Runs with rev-vdW-DF2 in VASP 6.6.1 were made to find the strain along [1-100] under uniaxial stress at which W4Te7Se (P3m1) had a density of 9.697 g/cm³, within 0.009 g/cm³. The workflow allowed runs at -3, -2, -1 and 0 % and at no other settings.

The search began at -2 %, which gave 9.643 g/cm³.

At this point the result was too low. It is known that stretching a crystal usually lowers its density. The search therefore moved to -3 %, which gave 9.703 g/cm³. With the result within the tolerance around the target of 9.697 g/cm³, the search was complete after two runs.